Among 11 crystals of space group C222, we seek one with a lattice parameter c of 5.526 Å, allowing a deviation of 0.050 Å. Each candidate is calculated separately with HSE06, using the unnamed plane-wave code. Each candidate's mean atomic mass was already known, and these values are collected below.

| candidate | mean atomic mass (u) |
|---|---|
| Ti3SnO8 | 32.5 |
| Ti2NbGe6 | 69.4 |
| Ti2VSi4Ge2 | 44.9 |
| Al5InP6 | 36.3 |
| Mg4Cd5HgTe10 | 106.8 |
| Al5InAs6 | 58.3 |
| TiSn3O8 | 44.3 |
| V2Zn5Al | 57.0 |
| Ti2VGe6 | 64.7 |
| Al5InSb6 | 81.7 |
| NbMo2Si6 | 50.4 |

For crystals of space group C222, earlier results show that the mean atomic mass and the lattice parameter c mostly rise together, with a higher mean atomic mass usually meaning a larger lattice parameter c. This pattern guided which candidates were tried.

The search starts with Al5InAs6, whose lattice parameter c comes out at 5.750 Å. Being above the target, this calls for a lower mean atomic mass. The next candidate is therefore NbMo2Si6, whose mean atomic mass of 50.4 u leads to 6.510 Å. Contrary to the rule of thumb, NbMo2Si6 took the value further from the target. The mean atomic mass evidently does not decide the outcome by itself, and the search goes on. Being above the target, this calls for a lower mean atomic mass. The next candidate is therefore Ti3SnO8, whose mean atomic mass of 32.5 u leads to 5.373 Å. From a straight line through the previous two points, the target should correspond to a mean atomic mass of about 34.9 u. The candidate nearest to this is Al5InP6, with 36.3 u, which gives 5.543 Å. This crystal is the one that was looked for, and the search stopped here.